At which strain along [0001] under uniaxial stress does the volume per atom of Al2GaB2N5 (R3m) reach 8.943 Å³, within 0.010 Å³? Calculations with PBE in Quantum ESPRESSO 7.5 answer this. The settings available for runs are -3.6, -2.4, -1.2 and 0 %, and no others.

We start at 0 %. The result is 9.010 Å³. The value so far is too high. We know that stretching a crystal usually gives it more volume. This points to -1.2 % as the next setting. It gives 8.943 Å³. This is within the tolerance of the target, 8.943 Å³. The search ends here, after two runs.